### Using shear strain between [100] and [010] to adjust the minimum direct gap of Al5In2As6P (Cm)

Calculations with PBE in VASP 6.6.1 are used to answer one question: at which shear strain between [100] and [010] does Al5In2As6P (Cm) reach a minimum direct gap of 0.96 eV, within 0.01 eV? The available settings are limited to 0, +1.8, +3.6 and +5.4 %. Other settings cannot be computed.

The first run, at 0 %, gives 1.01 eV.
The first setting tried was the outermost one available. The value it produced was too high. Only one direction is left open. The next run uses +3.6 % and returns 0.96 eV.
This meets the target of 0.96 eV within the tolerance. The search took two runs.